### Search over biaxial strain in the (0001) plane for the density of AlGaSbAs (P3m1)

The aim was a density of 4.657 g/cm³ for AlGaSbAs (P3m1), with a tolerance of 0.006 g/cm³, reached by varying the biaxial strain in the (0001) plane. All runs were done in UPET 0.3.1 at the PET-MAD-S 1.6 level. Runs were available for -1.5, -1, -0.5 and 0 %, and only for these.

At −1.5 %, the starting point, the result was 4.769 g/cm³.

It is known that stretching a crystal usually lowers its density. With the value too high, −1 % was chosen next and gave 4.731 g/cm³.

The straight line through the last two points crossed the target at about −0.03 %. At 0 %, the nearest setting, the result was 4.658 g/cm³.

The search ended here, since the result was within the tolerance.